# A crystal with the target formation energy among crystals that contain tungsten

Among 9 crystals that contain tungsten, I searched for one with a formation energy of −0.66 eV/atom, to within 0.06 eV/atom, calculating candidates one by one with PBE in Quantum ESPRESSO. From earlier calculations I already have the mean nearest-neighbour distance for every candidate, listed below.

| candidate | structure | mean nearest-neighbour distance (Å) |
|---|---|---|
| TiW4 | R-3m | 2.731 |
| Nb3W3C5 | Cm | 2.120 |
| TiWCN | Pmm2 | 2.161 |
| Zr4HfTi2WN8 | I4/mmm | 2.237 |
| Ru6WMo | P-6m2 | 2.697 |
| VW3Si8 | Immm | 2.586 |
| NbW2Mo3 | Amm2 | 2.737 |
| CaWO4 | I4_1/a | 1.917 |
| WMo | Cmmm | 2.738 |

I rely on a trend seen in earlier results for crystals that contain tungsten: those with a larger mean nearest-neighbour distance mostly have a higher formation energy. Starting with NbW2Mo3, I obtain a formation energy of −0.04 eV/atom. The result is too high. Next is VW3Si8, whose mean nearest-neighbour distance is smaller at 2.586 Å, and it gives −0.37 eV/atom. Too high, so I move to a smaller mean nearest-neighbour distance and pick Zr4HfTi2WN8 (2.237 Å). The result is −1.48 eV/atom. The search did not reach −0.66 eV/atom. Based on what I have computed and on the rule behind the search, the mean nearest-neighbour distance should be somewhere between 2.237 Å and 2.586 Å. None of the untested candidates lies in that range. My closest result is −0.37 eV/atom, which I obtained for VW3Si8.